Using SevenNet-0 in SevenNet, I compute the elastic constant C12 of one candidate after another among 14 crystals of space group I4/mcm until one is at 125.57 GPa to within 9.00 GPa. Listing the formation energy of each candidate, taken from calculations done before:

| candidate | formation energy (eV/atom) |
|---|---|
| Hf2Co | −0.336 |
| CoMo2 | −0.034 |
| Cs3MgBr5 | −1.835 |
| Ir3Ge | −0.056 |
| Na2Zn | 0.023 |
| Th2Al | −0.239 |
| PdSi2 | −0.179 |
| KBa4P3O | −1.288 |
| Cd2Pd | −0.322 |
| Ta2Co | −0.284 |
| KBa4Sb3O | −1.343 |
| Ba3HfO5 | −2.919 |
| KBa4Bi3O | −1.281 |
| V2Co | −0.095 |

Earlier results for crystals of space group I4/mcm show that those with a higher formation energy mostly have a higher elastic constant C12. I use this to choose the next candidate.

Starting with V2Co, I get an elastic constant C12 of 187.77 GPa. Above target. Next candidate: Hf2Co, formation energy −0.336 eV/atom, which is lower. It gives 123.80 GPa. That matches 125.57 GPa within tolerance, so I have my crystal.